For GaAlSb2 (P3m1), we search for the biaxial strain in the (10-10) plane that gives a mean nearest-neighbour distance of 2.629 Å within 0.001 Å. The runs use PET-OMAD-S in UPET 0.3.1. Calculations are available only at -1.5, -1, -0.5 and 0 %.

The first run, at 0 %, gives 2.651 Å.

The value so far is too high. Since stretching a crystal usually moves its atoms apart, the next run uses -1 %. It gives 2.636 Å.

A linear estimate from the last two runs gives about -1.47 %. We run at -1.5 %, the closest setting, and obtain 2.629 Å.

It matches the target of 2.629 Å within the tolerance. No further runs are needed.